# On locating a prescribed volume per atom among crystals that contain beryllium

The following question is considered: which of 12 crystals that contain beryllium has a volume per atom of 8.7 Å³, within 0.7 Å³? The volume per atom is obtained with r2SCAN in the unnamed plane-wave code, one candidate after another.

The candidates are listed below together with their mean atomic mass, which is already known.

| candidate | mean atomic mass (u) |
|---|---|
| RbBe2BO3F2 (R32) | 22.3 |
| BeNi (CsCl type) | 33.9 |
| BeCd2Te3 (Imm2) | 102.8 |
| ZnBeS2 (Pmc2_1) | 34.6 |
| BeAl2SiAs4 (I-42m) | 48.8 |
| ZnBe3Te2S2 (R3m) | 51.5 |
| Be4Se3O (P-43m) | 36.1 |
| Be12Ni (I4/mmm) | 12.8 |
| BeCd2Se3 (P3m1) | 78.5 |
| TiBeCo2 (Heusler) | 43.7 |
| MgBe2N2 (P-3m1) | 14.1 |
| SrBeO2 (Cmcm) | 32.2 |

In earlier results for crystals that contain beryllium, the volume per atom mostly rises with the mean atomic mass, a higher mean atomic mass going with a larger volume per atom. This trend guides the selection.

As the first candidate, ZnBeS2 is taken. Its volume per atom comes out as 16.9 Å³. The value is too high. The next candidate is therefore Be12Ni, whose mean atomic mass is lower, at 12.8 u, and for which 8.2 Å³ is obtained. With this, the crystal that was sought has been found.